The task is to find the strain along [001] under uniaxial stress at which SrZrO3 (I4/mcm) has a volume per atom of 14.06 Å³. A result within 0.01 Å³ counts. We use rigid-ion Morse in LAMMPS. Keep in mind that we cannot pick any setting we like. Runs exist for -1.6, -0.8, 0, +0.8 and +1.6 % and nothing else.

Our starting point is 0 %. There the value is 14.12 Å³.

So far the value is too high. Since stretching a crystal usually gives it more volume, the search moves to -0.8 %. That run gives 14.06 Å³. That meets the tolerance. No further runs are needed.